### Finding the strain along [111] under uniaxial stress that gives Ni2AgSn (Heusler) a target Fermi velocity

Runs with PBEsol in GPAW are used to find the strain along [111] under uniaxial stress at which the Fermi velocity of Ni2AgSn (Heusler) equals 6.338 ×10⁵ m/s within 0.008 ×10⁵ m/s. Calculations are available only at the following settings: -3, -1.5, 0, +1.5 and +3 %.

The search begins at 0 %, with a result of 6.314 ×10⁵ m/s. The result falls short of the target. A second run at +3 %, needed to find the direction, yields 6.225 ×10⁵ m/s. The last two runs, joined by a straight line, point to about −0.8 %. The run at −1.5 %, the nearest setting, gives 6.343 ×10⁵ m/s. Here the result meets the tolerance, and the search ends.